Goal: find the strain along [001] under uniaxial stress at which the band gap of SrTiO3 (Amm2) reaches 2.268 eV, within 0.020 eV. We run revPBE calculations in FLEUR MaX-R8.1. The structures come from an earlier relaxation with PBE, a different method from the one used here. The setup allows runs at -3, -1.5, 0, +1.5 and +3 % and at no other settings.

First run at 0 %: 2.061 eV. The result lies below the target. To find out which way to go, we run at +3 % and get 2.266 eV. This meets the target of 2.268 eV, so no further runs are needed.